Searching crystals of space group P4/mmm for a target formation energy

Target: a formation energy of -0.58 eV/atom, within 0.10 eV/atom. The candidates are 12 crystals of space group P4/mmm. Their formation energy is calculated one by one with PBEsol in Quantum ESPRESSO. The mean nearest-neighbour distance of every candidate is known from earlier calculations. It is listed below.

| candidate | mean nearest-neighbour distance (Å) |
|---|---|
| HgGeTeSe | 2.8808 |
| NbIr | 2.7835 |
| MgTiPd2 | 2.6990 |
| BaSnSO2 | 2.3631 |
| ZrMoCN | 2.2049 |
| ZnPtTeSe | 2.6954 |
| Sr2TaAlO6 | 2.0779 |
| ScSn2BiO6 | 2.1818 |
| HfAl2PbO6 | 1.9822 |
| YAlN2 | 2.2768 |
| HfTiV2C2N2 | 2.0578 |
| Sr2TiTaO6 | 2.1235 |

Earlier results for crystals of space group P4/mmm show a trend. Those with a larger mean nearest-neighbour distance mostly have a higher formation energy. This guides the choice. The rule applies only to crystals of space group P4/mmm.

1. The search starts with Sr2TiTaO6. The result is -3.17 eV/atom.
2. The result is below the target. So a crystal with a larger mean nearest-neighbour distance comes next: HgGeTeSe, at 2.8808 Å. It yields -0.08 eV/atom.
3. A straight line through the last two results puts the target at a mean nearest-neighbour distance of about 2.7583 Å. Of the remaining candidates, NbIr comes nearest, at 2.7835 Å. It gives -0.53 eV/atom.

This crystal is the one sought. The search ends.